Which of 10 crystals of three elements has a band gap of 3.0 eV, to within 0.1 eV? The band gap is calculated for one candidate after another with LDA in VASP. As input, the calculations used structures previously relaxed with r2SCAN.

The table gives the known mean atomic mass of every candidate.

```
candidate         structure  mean atomic mass (u)
AgSiPb             P6_3/mmc                 114.4
Zr2W2C3                 R3m                  83.7
SnSiO4               P6_3mc                  35.1
BaZnF4               Cmc2_1                  46.5
BaZrO3     cubic perovskite                  55.3
Al2Ge2O7               C2/c                  28.3
Hf4CN3                 R-3m                  96.0
LuGa5Co              P4/mmm                  83.2
K2TaBr6               Fm-3m                  82.1
TlPbBr3                Pnma                 130.3
```

Guiding the choice is a rule from earlier results for crystals of three elements: as mean atomic mass rises, band gap mostly falls.

The search begins with Zr2W2C3, which gives 0.0 eV.

Since the result is too low, Al2Ge2O7 is chosen next for its lower mean atomic mass of 28.3 u, and it gives 3.6 eV.

Joining the last two results by a straight line gives a mean atomic mass of about 37.5 u. SnSiO4, with 35.1 u, is nearest among those left and yields 3.0 eV.

This crystal is the one that was looked for, and the search ends here.